Selecting from crystals with the cubic perovskite structure that contain oxygen by bulk modulus

Among 8 crystals with the cubic perovskite structure that contain oxygen, a crystal with a bulk modulus of 101 GPa, within 4 GPa, is sought. Candidates are calculated one after another with PET-OMat-S, using UPET.

For each candidate, the volume per atom has already been calculated. The values are as follows.

```
candidate	volume per atom (Å³)
LaTlO3	15.93
KTaO3	13.06
BaNbO3	14.32
TiVO3	11.47
RbBiO3	16.33
NaTaO3	12.60
SrNbO3	13.68
LiTaO3	12.42
```

Among crystals with the cubic perovskite structure that contain oxygen, earlier results indicate that a larger volume per atom mostly goes with a lower bulk modulus. The search uses this as a guide.

1. For SrNbO3, the first candidate, the result is 168 GPa.
2. This is above the target, so a crystal with a larger volume per atom is taken next. The choice is RbBiO3, whose volume per atom is 16.33 Å³, and it gives 82 GPa.
3. Joining the last two results by a straight line places the target near a volume per atom of 15.74 Å³. Among the candidates left, LaTlO3 (15.93 Å³) is the closest, and its calculation yields 127 GPa.

No remaining candidate has a volume per atom in the range indicated by the search, from 15.93 Å³ to 16.33 Å³, and the search is therefore closed. That range follows from the results so far together with the rule applied throughout. Of the crystals computed, RbBiO3 came closest, with 82 GPa.